## Finding the pressure that gives TiN (rock salt) a chosen Drude plasma energy

For TiN (rock salt), we search for the pressure that brings the Drude plasma energy to 7.73 eV, allowing a deviation of 0.01 eV. All runs use PW91 in VASP. Only the following settings are available for runs: 0, 1.5, 3, 4.5 and 6 GPa.

Starting at 0 GPa, we find 7.62 eV. An initial calculation at the limit of the range gave a value below the target. Only settings in one direction are therefore left, and 1.5 GPa follows with 7.66 eV.

A straight line through the last two runs reaches the target at about 4.1 GPa. The nearest available setting is 4.5 GPa, which gives 7.73 eV. Since this is within the tolerance, the search is finished after three runs.